Here is a search problem. For GaN (wurtzite), at which strain along [1-100] under uniaxial stress does the density come to 5.87 g/cm³ within 0.01 g/cm³? The runs use PBE in VASP. The available settings are limited to -3, -1.5, 0, +1.5 and +3 %.

Our first try is at −1.5 %, and it comes out at 5.96 g/cm³. The value so far is too high. Since stretching a crystal usually lowers its density, the next setting should be 0 %. It gives 5.91 g/cm³. A straight line through the last two runs reaches the target at about +1.2 %. The nearest available setting is +1.5 %, and it gives 5.86 g/cm³. We are within the tolerance now, and the search stops.